### Locating a chosen surface energy among films that contain iron

Calculations with PBEsol, carried out in VASP for one candidate after another, are used to find which of 12 films that contain iron has a surface energy of 2.626 J/m² within 0.080 J/m².

For every candidate the mean nearest-neighbour distance is already known from earlier calculations. The table below collects these values.

| candidate | crystal structure | film | mean nearest-neighbour distance (Å) |
|---|---|---|---|
| Fe3Ni2(110) | C2/m | 11.2 Å | 2.39 |
| MnFe(110) | CsCl type | 5.9 Å | 2.36 |
| FeCoPt(100) | Imm2 | 3.9 Å | 2.40 |
| Fe2As(001) | P4/nmm | 11.6 Å | 2.38 |
| Fe3Sn(110) | Fm-3m | 4.2 Å | 2.45 |
| Fe2B(101) | I4/mcm | 4.8 Å | 2.04 |
| FePt(110) | P4/mmm | 3.8 Å | 2.55 |
| Fe2PdPt(100) | I4/mmm | 5.7 Å | 2.60 |
| RbFe2As2(101) | I4/mmm | 3.6 Å | 2.54 |
| ZrFe2Si2(100) | I4/mmm | 5.7 Å | 2.34 |
| FeCo2Ni(100) | I-4m2 | 7.0 Å | 2.40 |
| Fe2MoB4(001) | Immm | 6.3 Å | 1.94 |

For films that contain iron, earlier results link a larger mean nearest-neighbour distance to a lower surface energy in most cases. The choice of the next candidate follows this rule. For FeCoPt(100), the first candidate, the calculation gives 2.472 J/m². This is too low, so a crystal with a smaller mean nearest-neighbour distance comes next: MnFe(110), with 2.36 Å. It gives 3.117 J/m². According to a straight line through the two most recent results, the target corresponds to a mean nearest-neighbour distance of about 2.39 Å. Of the crystals not yet calculated, Fe3Ni2(110), with 2.39 Å, lies nearest, and it gives 2.580 J/m². With this result inside the tolerance, the search among the crystals stops here.